The aim here is to find, among 13 crystals of space group Cm, one with a minimum direct gap of 4.315 eV to within 0.200 eV. Each candidate is calculated in turn using r2SCAN+rVV10 in the unnamed code. Each candidate's mean atomic mass is known in advance, as the following table shows.

```
candidate    mean atomic mass (u)
BiSb5Te6Se3                 121.4
Mo2Te3S                     101.1
WMo3Te5S3                   100.5
V2MoO8                       29.6
Al3B4N7                      15.9
WMoTe4                      131.7
Bi3SbTe5Se                  146.6
La3LuO6                      68.8
MgCdTe2                      98.0
In2SeS                       85.2
Y2ZrSiO7                     37.2
W4Te5S3                     122.5
NaCNO                        16.3
```

Earlier results for crystals of space group Cm show that those with a higher mean atomic mass mostly have a smaller minimum direct gap, which helps guide the choice here. Starting with Bi3SbTe5Se, the calculation gives 0.506 eV. That is too low, so we turn to a crystal with a lower mean atomic mass: La3LuO6, whose mean atomic mass is 68.8 u. It gives 4.302 eV. That settles it: this is the crystal the search set out to find.